### The formation energy of crystals of space group R32 and the search for a target value

We searched 13 crystals of space group R32 for one with a formation energy of −0.79 eV/atom, within 0.10 eV/atom. Each candidate was calculated in turn with PBEsol in VASP.

The table below lists the mean nearest-neighbour distance of each candidate from earlier calculations.

<table>
<tr><th>candidate</th><th>mean nearest-neighbour distance (Å)</th></tr>
<tr><td>SrSc2ZrO6</td><td>2.04</td></tr>
<tr><td>SnSb5</td><td>3.18</td></tr>
<tr><td>SrSc2HfO6</td><td>2.04</td></tr>
<tr><td>Cr6Ge5P</td><td>2.36</td></tr>
<tr><td>NaLi3Ta4O12</td><td>2.00</td></tr>
<tr><td>Na2VNO6</td><td>1.63</td></tr>
<tr><td>InAg5</td><td>2.89</td></tr>
<tr><td>MgSnO3</td><td>2.05</td></tr>
<tr><td>SrSc2TiO6</td><td>1.96</td></tr>
<tr><td>LaAl2BiO6</td><td>2.01</td></tr>
<tr><td>Al3GaO6</td><td>1.87</td></tr>
<tr><td>GaFeO3</td><td>1.92</td></tr>
<tr><td>Mg6As2PBr3</td><td>2.66</td></tr>
</table>

The choice of candidates followed a trend from earlier results for crystals of space group R32. In these, the mean nearest-neighbour distance and the formation energy mostly rise together.

1. The first candidate is SrSc2TiO6. Its formation energy is −3.18 eV/atom.
2. To raise the result, we chose Mg6As2PBr3, whose mean nearest-neighbour distance is larger (2.66 Å). This gives −0.78 eV/atom.

Its value matches −0.79 eV/atom within the tolerance, so this crystal is the one we looked for.